The aim is to find the strain along [0001] under uniaxial stress at which SiC (P6_3mc) has a band gap of 2.38 eV, to within 0.03 eV. Each run uses HSE06+D4 in the unnamed code. The geometries come from an earlier relaxation with r2SCAN. Calculations are available only at -4.5, -3, -1.5 and 0 %.

The search begins at 0 %, which gives 2.67 eV. A value too high at the extreme setting leaves settings on one side only. Of these, −1.5 % comes next. Its result is 2.58 eV. The last two runs, joined by a straight line, meet the target near −4.8 %. Of the available settings, −4.5 % is closest. It gives 2.29 eV. A straight line through the last two runs reaches the target at about −3.6 %. The nearest available setting is −3 %, which gives 2.45 eV. No setting meets the tolerance. The target of 2.38 eV lies between the results for −4.5 % and −3 %, which are neighbouring settings, but neither result is close enough. The closer is −3 %, with 2.45 eV. A straight line between the two results reaches the target at about −3.7 %.